## The volume per atom of crystals of space group C2/c that contain oxygen and the search for a match

Which of 10 crystals of space group C2/c that contain oxygen has a volume per atom of 15.1 Å³, within 0.1 Å³? We calculate the volume per atom for one candidate at a time, with PBEsol in VASP.

One property is known from the start: the mean atomic mass. The table lists it for every candidate.

```
candidate,mean atomic mass (u)
BaCaPdO3,55.30
VPO5,23.13
Mg2Te3O8,43.03
NbAg3O4,60.06
TiGe2O6,32.12
KNaTiO3,26.33
MgTiO3,24.03
SrZnSi2O6,30.52
NbPO5,29.12
TaPO5,41.70
```

Earlier results give a useful hint, at least for crystals of space group C2/c that contain oxygen. The mean atomic masses and volumes per atom mostly move together. So a candidate with a higher mean atomic mass likely has a larger volume per atom.

1. We start with SrZnSi2O6. The result is 11.7 Å³.
2. To bring the value up, we need a higher mean atomic mass. BaCaPdO3 has 55.30 u and gives 15.1 Å³.

The result is within the tolerance of the target value. This crystal is the answer.